The mean nearest-neighbour distance of ZnS (P6_3mc) should come to 2.3418 Å (tolerance 0.0005 Å). The strain along [0001] under uniaxial stress is varied, and each setting is calculated with Stillinger-Weber in LAMMPS 22 Jul 2025. We can set up runs at -2.4, -1.2, 0, +1.2 and +2.4 % and at no other setting.

At 0 % the result is 2.3403 Å.
Current value too low. As stretching a crystal usually moves its atoms apart, +1.2 % is the setting to try now. It gives 2.3415 Å.
Target reached, and the search ends after two runs.